PBEsol+DMFT calculations in w2dynamics, one candidate at a time, are used to find which of 15 crystals of space group P4/mmm has a maximum instantaneous d-shell moment of 0.7 μB to within 0.1 μB. All geometries come from a prior relaxation with r2SCAN. The calculations assume a paramagnet at 600 K. From earlier calculations, the maximum lasting d-shell moment of each candidate is known:

\begin{tabular}{lr}
\hline
candidate & max. lasting moment of a d shell (μB) \\
\hline
Mn5AlSi4 & 2.06 \\
Mn4Al5Co & 2.56 \\
In4NiPd & 0.04 \\
Ga2CoIr & 0.34 \\
SrCrO2 & 3.82 \\
Ru2WMo & 0.14 \\
PdPt & 0.09 \\
Ca2Co2O5 & 1.98 \\
TiAl5Co & 0.15 \\
MnIn2 & 3.11 \\
VWC2 & 0.22 \\
CaCrO2 & 3.76 \\
ZrTi2NbN4 & 0.10 \\
NiPdSn4 & 0.06 \\
GaPd5P & 0.01 \\
\hline
\end{tabular}

Earlier results for crystals of space group P4/mmm show that those with a larger maximum lasting d-shell moment mostly have a larger maximum instantaneous d-shell moment. This guides the choice of the next candidate.

The search starts at In4NiPd, which gives a maximum instantaneous d-shell moment of 0.9 μB. The result is too high. Moving to a smaller maximum lasting d-shell moment, GaPd5P at 0.01 μB gives 0.8 μB. This crystal is the one that was looked for, and the search ends.